Workflow record: transverse strain of NbCrS4 (Cmmm) controlled by strain along [001] under uniaxial stress

The question was which strain along [001] under uniaxial stress gave NbCrS4 (Cmmm) a transverse strain of 0.3 %, within 0.1 %. It was answered with calculations using PET-OMat-S in UPET. Calculations could be carried out only at -2, -1, +1 and +2 %.

The first run, at +1 %, gave -0.3 %.

At this point the result was too low. It is known that a crystal that is stretched in one direction usually shrinks across it. The search therefore moved to -2 %, which gave 0.5 %.

A linear estimate from the last two runs put the target at about -1.2 %, so the next run was made at the nearest available setting, -1 %. It gave 0.2 %.

This was within the tolerance of the target, and the search ended after three runs.

All runs were recorded in the following table in the sequence in which they were made.

```
strain (%)  transverse strain (%)
1                            -0.3
-2                            0.5
-1                            0.2
```